### Finding the biaxial strain in the (001) plane that gives Zn2CoAg (P4/mmm) a target in-plane stress

At which biaxial strain in the (001) plane does the in-plane stress of Zn2CoAg (P4/mmm) come to 0.382 GPa, within 0.050 GPa? To answer this, PW91 calculations are run in SIESTA 5.4.2 at several settings. Only the settings -1, -0.5, +0.5 and +1 % can be computed.

The search starts at -0.5 %, where the result is -0.848 GPa. Because more stretching needs more tensile stress, and the value so far is too low, the workflow moves to +1 %. This run gives 0.348 GPa. The target of 0.382 GPa is reached at +1 %, where the result is 0.348 GPa.